Aim: find the shear strain between [1-100] and [0001] at which Ge (P6_3/mmc) has a mean nearest-neighbour distance of 2.4818 Å, within 0.0006 Å. Method: PBE, run in VASP 6.6.1. Calculations are limited to 0, +1.5, +3 and +4.5 %.

The search begins at +4.5 %, which gives 2.4779 Å. Since the first run sat at the edge of the available settings and its value was too low, the remaining settings all lie on one side. Of these, +3 % is tried next and gives 2.4815 Å. That is within the tolerance, so the search ends here.